The aim is a density of 5.03 g/cm³ for ZnF2 (rutile), within 0.02 g/cm³, and the pressure needed for it is determined by calculation (MS2, VASP). Only the settings 0, 3, 6, 9 and 12 GPa are available for the runs.

A first run was made at 0 GPa, giving 4.91 g/cm³. The result so far is too low. Given that pressure raises the density, the appropriate next setting is 3 GPa, and the value obtained with it is 5.02 g/cm³. This agrees with the target of 5.03 g/cm³ within the tolerance. The search is therefore completed, after two runs.